The goal is the biaxial strain in its plane that brings the film height of LiSbSe2 (single layer) to 8.578 Å, with a tolerance of 0.009 Å. The runs use revTPSS in VASP 6.6.1. Our setup supports runs at -1, 0, +1 and +2 % only.

The search begins at 0 %, with a result of 8.695 Å. This is too high, and one run does not show which way to move, so the second run goes to -1 %. It gives 8.764 Å.

A linear estimate from the last two runs puts the target near +1.7 %. We run at +2 %, the closest available setting, and obtain 8.575 Å. The result matches the target of 8.578 Å within the tolerance, and the search stops after three runs.